## The biaxial strain in the (010) plane needed for a target band gap in ZrO2 (Pca2_1)

This search looks for the biaxial strain in the (010) plane at which the band gap of ZrO2 (Pca2_1) hits 4.395 eV to within 0.006 eV, using r2SCAN as implemented in VASP. Calculations can be done at -3, -1.5, 0, +1.5 and +3 %, and at no other setting.

Starting point: +3 %, which gives 4.300 eV. The first run sat at one end of the available range and came out too low, so only settings on one side remain. The next run uses 0 % and gives 4.377 eV. Right direction, too small a step. So we continue to -3 % and get 4.449 eV. Since the results at -3 % and 0 % bracket the target, we pick -1.5 %, which lies between them, and get 4.406 eV. Between the neighbouring settings -1.5 % and 0 % the result passes through 4.395 eV, but neither run lands within the tolerance. The nearest is -1.5 % with 4.406 eV. A straight line between the two results puts the crossing at about -0.9 %. No setting is found.